Using PET-OMat-S in UPET, the substitution energy is calculated candidate by candidate until one of the 9 lead-doped crystals comes within 0.2 eV of 5.2 eV.

Earlier calculations give the distance to the site's neighbours for every candidate, as listed here.

```
candidate  crystal structure                                                             defect  mean distance to neighbours (Å)
Y3InN4                I4/mmm                                         Pb-doped, cell of 32 atoms                            2.528
ScAl3N4                 Pmm2                                         Pb-doped, cell of 32 atoms                            2.187
GaCuTe2                  R3m                                         Pb-doped, cell of 28 atoms                            3.094
SrTiO3                I4/mcm                                         Pb-doped, cell of 40 atoms                            2.131
Al3Ru2                I4/mmm                                         Pb-doped, cell of 25 atoms                            2.885
Li2O            antifluorite                                         Pb-doped, cell of 24 atoms                            2.374
HfSiS                 P4/nmm  Pb-doped, −1% biaxial strain in the (001) plane, cell of 24 atoms                            2.881
InAlSb2                  R3m                                         Pb-doped, cell of 28 atoms                            2.960
Al10WMo                 P312                                         Pb-doped, cell of 36 atoms                            2.908
```

For lead-doped crystals, earlier results suggest that the substitution energy is mostly lower where the distance to the site's neighbours is larger. Candidates are chosen with this in mind.

First in line is Pb-doped Al3Ru2, with a substitution energy of 2.8 eV. Too low. The search turns to Pb-doped Y3InN4, whose distance to the site's neighbours of 2.528 Å is smaller, and finds 1.2 eV. The result for Pb-doped Y3InN4 moved away from the target, against the rule of thumb, so distance to the site's neighbours is not all that counts. The search goes on. With the result too low, Pb-doped ScAl3N4 follows, having a smaller distance to the site's neighbours of 2.187 Å. It gives 5.2 eV. That makes it the crystal sought, and the search stops after three runs.